For NaInO (P4/mmm), the biaxial strain in the (001) plane is varied until the Fermi velocity comes to 5.45 ×10⁵ m/s within 0.01 ×10⁵ m/s, with each run calculated by PBEsol in VASP 6.6.1. For now, the runs are limited to the settings -0.5, 0, +0.5 and +1 %.

At +0.5 %, the first result is 5.49 ×10⁵ m/s. Next comes +1 %, because the value is too high and one run alone does not tell which way to go. This gives 5.45 ×10⁵ m/s. Here the result falls within the tolerance around the target 5.45 ×10⁵ m/s, and the search ends.